# Dependence of the density of Ga5InN6 (Cm) on share of Ga replaced by Al

Calculations with PBE+D3(BJ), performed in CP2K 2026.2, are used to determine the share of Ga replaced by Al at which Ga5InN6 (Cm) attains a density of 5.36 g/cm³, within 0.06 g/cm³. Results may be obtained at 40, 60, 80 and 100 %, but not at intermediate or other settings.

Starting at 80 %, the calculation gives 4.55 g/cm³. The result falls short of the target, but one run does not indicate the direction of change. A second run at 100 % gives 4.11 g/cm³. The straight line through the two most recent points crosses the target at about 43 %. A run at 40 %, the nearest available setting, gives 5.38 g/cm³. As this is within the tolerance of the target value, no further runs were made. The search required three runs.